To find which of 15 point defects in crystals that contain molybdenum reaches a change in volume per atom of 1.583 % within 0.100 %, calculations with r2SCAN+D3(BJ) in the unnamed code are made candidate by candidate.

The table below summarises the distance to the site's neighbours of the candidates, known from earlier calculations.

```
candidate   crystal structure                                            defect  mean distance to neighbours (Å)
NbMoS4                     Cm                                          16.7% Ta                           2.4426
WMoS4                   P-3m1                        Br-doped, cell of 48 atoms                           2.6431
WMoSeS3                  P3m1                        Bi-doped, cell of 24 atoms                           2.6240
TaMoSe2S2               P-6m2                         P-doped, cell of 24 atoms                           2.4482
TiPdMoS6                   Cm                        Sb-doped, cell of 27 atoms                           2.7681
Mo4Se5S3                   Cm                        Ta-doped, cell of 24 atoms                           2.5242
ReWMo2Se8                Imm2                                           12.5% P                           2.4097
Mo4Se3S5                 P3m1                                             5% As                           2.5278
TaWMoS6                  P3m1                         N-doped, cell of 36 atoms                           2.0092
W2Mo2TeSe7                 Cm                        As-doped, cell of 48 atoms                           2.5440
MoSe2                P6_3/mmc                        Ir-doped, cell of 24 atoms                           2.5319
TaW2MoS8                 Pmm2                        As-doped, cell of 24 atoms                           2.5750
W3MoS8                  P-6m2                         V-doped, cell of 48 atoms                           2.3442
WMoSe2S2                   Pm                        Cl-doped, cell of 24 atoms                           2.5102
MoSeS                     R3m  11.1% Cl, −3% biaxial strain in the (0001) plane                           2.4649
```

Since earlier results for point defects in crystals that contain molybdenum show a larger distance to the site's neighbours mostly going with a larger change in volume per atom, the candidates are chosen accordingly.

The search starts with NbMoS4 with 16.7% Ta, which gives 0.070 %. Too low a result calls for a larger distance to the site's neighbours, and As-doped TaW2MoS8, with 2.5750 Å, gives 0.773 %. On a straight line through the two latest results, the target lies near a distance to the site's neighbours of 2.7276 Å. Among the remaining candidates, Sb-doped TiPdMoS6 (2.7681 Å) is closest and yields 1.520 %. Since this is within the tolerance of the target value, this crystal is the one that was looked for, found after three runs.